Among 10 crystals of space group Pm, I wanted one with a minimum direct gap of 1.01 eV, to within 0.10 eV. The minimum direct gap was calculated with PBEsol in VASP 6.6.1 for one candidate at a time.

The table below lists the mean atomic mass of each candidate, which was already known.

```json
[
  {"candidate": "Mg2BeCd2HgTe6", "mean atomic mass (u)": 104.05},
  {"candidate": "Pb4Te3S", "mean atomic mass (u)": 155.46},
  {"candidate": "Mg3Zn4CdO8", "mean atomic mass (u)": 35.93},
  {"candidate": "AlGa2In3P6", "mean atomic mass (u)": 58.06},
  {"candidate": "Ti3GeO8", "mean atomic mass (u)": 28.69},
  {"candidate": "AlGa5Sb6", "mean atomic mass (u)": 92.18},
  {"candidate": "Cd2SeSO6", "mean atomic mass (u)": 43.18},
  {"candidate": "K2NbVO6", "mean atomic mass (u)": 31.80},
  {"candidate": "Zn3HgSeS3", "mean atomic mass (u)": 71.49},
  {"candidate": "Pb2TeSeO6", "mean atomic mass (u)": 71.70}
]
```

The choice follows a trend seen earlier among crystals of space group Pm, where a higher mean atomic mass mostly goes with a smaller minimum direct gap.

I began with Pb2TeSeO6 and got 2.51 eV. To bring the value down I chose Mg2BeCd2HgTe6, with a higher mean atomic mass (104.05 u). It gives 1.08 eV. That matches the target of 1.01 eV within the tolerance, so this crystal is the one, found after two runs.